Goal: an effective hole mass of 0.36 mₑ (tolerance 0.02 mₑ) among 11 crystals of space group P3m1. Method: LDA in CP2K 2026.2, one candidate per run.

I start from the band gap of the candidates, which earlier calculations have already determined. The values are listed below.

```
candidate   band gap (eV)
LaYS3                 1.9
Ga2BP3                0.7
ZnCd3Te4              0.7
Sn2Se3S               0.3
Zn5HgS6               0.9
Zn2GeTe3              0.6
AlGaB2N4              3.6
ScAlBN3               2.6
ScGa5N6               2.1
Al4Sb3As              0.4
Al5GaAs3P3            1.3
```

Earlier results for crystals of space group P3m1 link the two properties: a larger band gap mostly means a larger effective hole mass. I pick the candidate accordingly.

I began with Ga2BP3, whose effective hole mass I calculated as 0.23 mₑ. To bring the value up, I picked Al5GaAs3P3, with a larger band gap (1.3 eV), and got 0.29 mₑ. The result is below the target. Next came LaYS3, with a larger band gap of 1.9 eV, which gave 0.37 mₑ. This is the crystal the search was meant to find, and no further candidates need checking.